Selection from crystals of space group C2 that contain sulfur by formation energy

Which of 11 crystals of space group C2 that contain sulfur has a formation energy of -0.99 eV/atom, within 0.04 eV/atom? The formation energy is calculated with PBE+D3(BJ) in the unnamed plane-wave code, one candidate at a time. The table lists the volume per atom of the candidates, as obtained in earlier calculations.

| candidate | volume per atom (Å³) |
|---|---|
| Li3Al2GaS6 | 18.5 |
| SeS5 | 23.8 |
| As4S3O3 | 20.1 |
| PtSeS | 18.7 |
| Li3AlGa2S6 | 18.6 |
| SeS2 | 23.7 |
| TaSeS | 20.4 |
| Sb4S3O3 | 21.6 |
| MgTiP2S6 | 19.5 |
| Bi4S3O3 | 20.7 |
| P4S3O3 | 18.4 |

As a guide, earlier data on crystals of space group C2 that contain sulfur show that the formation energy is mostly higher for those whose volume per atom is larger.

For MgTiP2S6, the first candidate, the formation energy comes out as -0.81 eV/atom.

With the result too high, the search turns to a smaller volume per atom. Li3Al2GaS6, with 18.5 Å³, gives -1.10 eV/atom.

Linear estimation from the last two results places the target near a volume per atom of 18.9 Å³. The closest remaining candidate is PtSeS, at 18.7 Å³, which gives -0.42 eV/atom.

This is above the target, so the next candidate has a smaller volume per atom: Li3AlGa2S6, with a volume per atom of 18.6 Å³. It gives -1.02 eV/atom.

This lies inside the tolerance, which identifies this crystal as the one sought.